To find the biaxial strain in the (001) plane that brings the mean nearest-neighbour distance of Al4GaAs2P3 (Imm2) to 2.4029 Å (within 0.0004 Å), a series of CHGNet 0.3.0 calculations was run in the chgnet package. Only the following settings can be checked: 0, +1, +2 and +3 %.

The first run, at 0 %, gives 2.3974 Å.
At this stage the value is too low. Given that stretching a crystal usually moves its atoms apart, +2 % is the setting to try. It returns 2.4028 Å.
The result meets the target (2.4029 Å) within tolerance. Search complete.